## Volume per atom of GeSiC2 (P3m1) as a function of pressure

Using SevenNet-l3i5 in SevenNet 0.13.0, I searched for the pressure at which GeSiC2 (P3m1) has a volume per atom of 11.245 Å³, within 0.020 Å³. Only the settings 0, 2, 4 and 8 GPa are open to calculation here.

At 4 GPa, the first run gives 11.123 Å³. The current value is too low. From physics, pressure lowers the volume per atom. The next setting is therefore 0 GPa, and there the value is 11.345 Å³. Taking the last two runs and joining them by a straight line gives about 1.8 GPa for the target. Running 2 GPa, the closest available, gives 11.231 Å³. With this result the search is finished, after three runs in total.